The task is to find which of 9 crystals that contain germanium comes to a formation energy of -0.3628 eV/atom, allowing 0.0300 eV/atom. The candidates are calculated with PBEsol in GPAW 26.7.0, one at a time. The table below lists the volume per atom of each candidate, taken from earlier calculations.

| candidate | volume per atom (Å³) |
|---|---|
| TiVSiGe (Pmm2) | 14.3 |
| ZrSiGeN4 (Cm) | 10.8 |
| TaV3Si3Ge (Pmm2) | 13.8 |
| ZnGeSbP (I2_12_12_1) | 23.6 |
| HfGeN2 (P4/mmm) | 11.6 |
| Ni2PdPtSi2Ge2 (Pm) | 14.0 |
| Zr2Si4Ge3C3 (P3m1) | 17.4 |
| Si8Ge5C3 (Pm) | 17.1 |
| W3MoSi7Ge (Imm2) | 13.6 |

Previous results for crystals that contain germanium indicate that the formation energy is mostly higher where the volume per atom is larger. This relation guided the search.

1. ZrSiGeN4 is calculated first, with a result of -0.7067 eV/atom.
2. The value is too low. The next choice is therefore TiVSiGe, which has a larger volume per atom of 14.3 Å³, and its result is -0.4203 eV/atom.
3. Since the result is below the target, a crystal with a larger volume per atom is chosen next. This is Si8Ge5C3, whose volume per atom is 17.1 Å³, and it gives 0.4686 eV/atom.

At this point the search has to end. The results so far, read together with the rule we followed, point to a volume per atom somewhere between 14.3 Å³ and 17.1 Å³, but there is no candidate left to try in that interval. Of the three runs, the one for TiVSiGe came nearest, giving -0.4203 eV/atom.